Minimum direct gap as a selection criterion for crystals of space group P-1

This section describes a search among 8 crystals of space group P-1 for one whose minimum direct gap equals 1.301 eV, within 0.080 eV. Each candidate is calculated individually with r2SCAN in the unnamed plane-wave code.

The formation energy of each candidate is known from earlier calculations and is listed below.

```
candidate      formation energy (eV/atom)
TaVO5                              -2.737
NbBiO4                             -2.296
Si4GeC                              0.103
NbAsO4                             -2.196
Sc8Al2GaInN12                      -1.644
RuP3                               -0.608
CsKTl2O2                           -1.080
NbAlO4                             -2.985
```

Previous calculations on crystals of space group P-1 show a tendency for the minimum direct gap to be smaller when the formation energy is higher. This tendency informs the choice of the next candidate.

1. The search begins with Si4GeC. Its minimum direct gap is calculated to be 0.842 eV.
2. This is too low, so a crystal with a lower formation energy is chosen next: RuP3, with a formation energy of -0.608 eV/atom. It gives 1.335 eV.

This crystal is therefore the one sought, and the search ends after two runs.